Here we search for one setting. What pressure brings the volume per atom of CsSnI2Cl (P4/mmm) to 38.8 Å³? We accept any result within 0.3 Å³. The runs use CP2K with PBE. The available settings are 0, 1, 2 and 4 GPa. No values in between can be computed here.

The first run is at 0 GPa. It gives 45.6 Å³. Physics tells us that pressure lowers the volume per atom. The value is too high, so we step to 2 GPa. The result is 41.5 Å³.

A linear estimate from the last two runs puts the target near 3.3 GPa. We take the closest setting we have, 4 GPa. The result is 38.9 Å³. That is within the tolerance, so the search ends.